Our question: at what share of Bi replaced by Sb does the volume per atom of YBi2BrO4 (P4/mmm) reach 16.58 Å³, within 0.06 Å³? We answer it with r2SCAN calculations in the unnamed plane-wave code. The available settings are 0, 25, 50, 75 and 100 %. No values in between can be computed here.

Our starting point is 100 %. There the value is 16.31 Å³.
We started at the extreme setting. The value was too low. So we can only move in one direction, and 50 % comes next. It gives 16.81 Å³.
A linear estimate from the last two runs puts the target near 73 %. We take the closest setting we have, 75 %. The result is 16.61 Å³.
That is within the tolerance, so the search ends.